The question for MgHgTe2 (I-42d) is which pressure gives a lattice parameter a of 6.3080 Å within 0.0080 Å. Runs with PBEsol in the unnamed code settle it. We can run the calculation at 0, 1, 2 and 3 GPa, but not at any other setting.

The search begins at 0 GPa, which gives 6.4564 Å. Setting 1 GPa is tried next and gives 6.4014 Å. The choice follows from the last result being too high, since pressure usually shortens the lattice parameters. The straight line through the last two results meets the target at roughly 2.7 GPa. Running at the nearest setting, 3 GPa, gives 6.3041 Å. With this, the target is met and the search is complete.